The search looks among 11 crystals of four elements for one with an effective electron mass of 0.382 mₑ, within 0.020 mₑ. Each candidate is calculated in turn with PBEsol in the unnamed plane-wave code.

The following table shows the band gap for each candidate, taken from earlier calculations.

\begin{tabular}{lr}
\hline
candidate & band gap (eV) \\
\hline
NaHf2BiO6 (R3) & 3.185 \\
Sr2Ca2Sb2O (Imm2) & 0.781 \\
Na3LiCu4O4 (Imm2) & 1.372 \\
La2HSe2F (P-6m2) & 1.630 \\
Cs2Pb2Br3Cl3 (P-4m2) & 1.615 \\
MgCd5SeS5 (P31m) & 1.286 \\
Mg3Zn2GeO6 (P3m1) & 0.865 \\
BaSrZr2O6 (Imm2) & 3.509 \\
Mg2Cd2TeSe3 (R3m) & 0.783 \\
Ga3In4AsP6 (Cm) & 0.733 \\
AlGa4InAs6 (Cm) & 0.459 \\
\hline
\end{tabular}

In crystals of four elements, the band gap and the effective electron mass mostly rise together, as earlier results show. Those with a larger band gap thus tend to have a larger effective electron mass. This guided the search. The first calculation, for MgCd5SeS5, gives 0.138 mₑ. This is too low. A crystal with a larger band gap is next. This is Cs2Pb2Br3Cl3, with a band gap of 1.615 eV. It gives 0.223 mₑ. This lies below the target. A larger band gap is needed. La2HSe2F has 1.630 eV and gives 0.374 mₑ. The crystal meets the condition. The search took three runs.